The task was to identify which of 12 crystals of space group Fm-3m has a band gap of 0.69 eV within 0.10 eV. The band gap was computed successively for individual candidates with PBEsol in GPAW 26.7.0.

As a starting point, the table below lists the formation energy of each candidate as obtained in earlier calculations.

| candidate | formation energy (eV/atom) |
|---|---|
| Na3YF6 | −3.1267 |
| Ge3Sn | 0.2322 |
| K2CoAgF6 | −2.0317 |
| BaTi2SnO6 | −2.7207 |
| Ag6HgCl8 | −0.4735 |
| Sr2NiWO6 | −2.3692 |
| Li3Pb | −0.3544 |
| K2ScCuI6 | −1.2231 |
| Cs3GaCl6 | −1.7177 |
| ScInTl2F6 | −2.5330 |
| Cs2GaAgCl6 | −1.4375 |
| KIn3 | −0.0272 |

For crystals of space group Fm-3m, earlier results indicate that the band gap is mostly smaller where the formation energy is higher. The search made use of this relation.

We began with Cs3GaCl6, for which the band gap is 3.68 eV.

To lower the result, we selected a crystal with a higher formation energy: Ge3Sn, at 0.2322 eV/atom. Its calculation yields 0.00 eV.

Fitting a straight line to the last two points, the target corresponds to a formation energy near −0.1334 eV/atom. KIn3, at −0.0272 eV/atom, is the nearest candidate left and yields 0.00 eV.

Since the result is too low, Ag6HgCl8, whose formation energy is lower at −0.4735 eV/atom, was calculated next, giving 0.75 eV.

The result lies within the tolerance, and this crystal is therefore the one sought.